Here we search 9 crystals of space group F-43m for one with a density of states near the Fermi level of 0.868 states/eV per atom, with a tolerance of 0.030 states/eV per atom. Each step is a PBEsol calculation in SIESTA for a single candidate. The structures used here were relaxed beforehand with r2SCAN, another method. Each candidate's mean atomic mass is known in advance and appears in the table.

```
candidate   mean atomic mass (u)
BaSrHfNbO6                 59.23
Fe2PtPb                   128.49
BaSrZrNbO6                 50.51
Ni2AuBi                   130.83
HfNi4Sn                    88.66
InNi2Au                   107.29
AlNi2Au                    85.33
GaFe2Pt                    94.12
Fe2PtSn                   106.37
```

When we look at earlier results for crystals of space group F-43m, a higher mean atomic mass tends to go with a higher density of states near the Fermi level. That gives us a sensible way to choose.

The first candidate is InNi2Au, and its density of states near the Fermi level comes out as 0.671 states/eV per atom. Since the value falls short, we look for a higher mean atomic mass. Ni2AuBi has 130.83 u, and its result is 0.889 states/eV per atom. This crystal matches the target closely enough, and the search is complete.